### On the effective electron mass of crystals of space group P-43m and the choice of a crystal with a set value

Among 9 crystals of space group P-43m, a crystal with an effective electron mass of 0.440 mₑ, within 0.040 mₑ, was sought by calculating the effective electron mass of one candidate after another with PBE in CP2K 2026.2.

For each candidate, the minimum direct gap had already been calculated. These values are as follows.

| candidate | minimum direct gap (eV) |
|---|---|
| Al3InAs4 | 1.127 |
| SiSn3C4 | 1.922 |
| Na3YZnSe4 | 1.602 |
| Hf3SnO8 | 3.901 |
| Hf3TiO8 | 3.419 |
| AlGa3P4 | 1.729 |
| SrLi3GaTe4 | 0.493 |
| SrLi3InTe4 | 0.759 |
| AlIn3P4 | 1.008 |

Among crystals of space group P-43m, a larger minimum direct gap has in earlier results mostly gone with a larger effective electron mass, which served as a guide in choosing the next candidate.

Starting with AlIn3P4, the calculation gives an effective electron mass of 0.085 mₑ. The result lies below the target, and the search moves to a larger minimum direct gap. For Na3YZnSe4 (1.602 eV) the calculation yields 0.571 mₑ. As the value is above the target, Al3InAs4 is chosen next for its smaller minimum direct gap of 1.127 eV, and it gives 0.085 mₑ. The search ended without a match. Taken together, the results and the rule that guided the search place the sought crystal at a minimum direct gap between 1.127 eV and 1.602 eV, yet none of the remaining candidates falls within that interval. The closest value obtained was that of Na3YZnSe4, at 0.571 mₑ.